### Tuning the in-plane stress of CrSe2 (P6_3/mmc) by biaxial strain in the (0001) plane

For CrSe2 (P6_3/mmc), the biaxial strain in the (0001) plane that gives an in-plane stress of 1.989 GPa, within 0.400 GPa, is sought with rev-vdW-DF2 calculations in VASP 6.6.1. Available settings for runs: -2, -1, +1 and +2 %, and none in between.

The search starts at +2 % and gets 3.789 GPa. So far the result is too high, and more stretching needs more tensile stress. The search therefore moves to -1 %: -2.119 GPa. The last two runs, joined by a straight line, point to about +1.1 %. +1 % is the closest available and gives 1.966 GPa. The result lies within tolerance, and the search is complete after three runs.